### Tuning the biaxial strain in the (010) plane to reach a chosen density for PdSe2O5 (C2/c)

The exercise asked at which biaxial strain in the (010) plane the density of PdSe2O5 (C2/c) reached 4.86 g/cm³, within 0.01 g/cm³. Calculations with rev-vdW-DF2 in Quantum ESPRESSO were used to answer it. Runs could be carried out only at -3, -2, -1 and 0 %, so the search was restricted to these settings.

The search started with a run at -2 %, which gave 5.00 g/cm³.

Given a value that was too high, and given that stretching a crystal usually lowers its density, the search moved to 0 %. The calculation returned 4.87 g/cm³. This was within the tolerance of the target, and the search ended after two runs.